# Pressure and the volume per atom of NiPtSi (half-Heusler): locating a target value

Exercise: at which pressure does the volume per atom of NiPtSi (half-Heusler) reach 13.88 Å³, within 0.03 Å³? We answer this with calculations using PBEsol in Quantum ESPRESSO. Only the following settings can be computed: 0, 2.5, 5 and 10 GPa.

At 0 GPa, the first calculation gives 14.20 Å³.

We have a value that is too high. It is known that pressure lowers the volume per atom. This points to 5 GPa as the next setting. That run gives 13.87 Å³.

This is within the tolerance, so the search ends.

For exactly 13.88 Å³, interpolation between the runs gives about 4.85 GPa.